Determination of the pressure at which SrF2 (fluorite) attains a specified lattice parameter a

Calculations with r2SCAN, carried out in VASP, were used to determine the pressure at which the lattice parameter a of SrF2 (fluorite) equals 5.67 Å within 0.01 Å. Calculations are available only at the following settings: 0, 2, 4, 6 and 8 GPa.

The run at 0 GPa, the first of the series, gives 5.80 Å. As pressure usually shortens the lattice parameters, and the value obtained so far was too high, the search continued with 2 GPa. The result was 5.75 Å. On a straight line through the last two results, the target lies at approximately 5.2 GPa. At 6 GPa, the closest available setting, the value is 5.67 Å. With 5.67 Å at 6 GPa, the target of 5.67 Å is met. In total, three runs were required.

The following table gives all runs described above, in the order in which they were made.

| pressure (GPa) | a (Å) |
|---|---|
| 0 | 5.80 |
| 2 | 5.75 |
| 6 | 5.67 |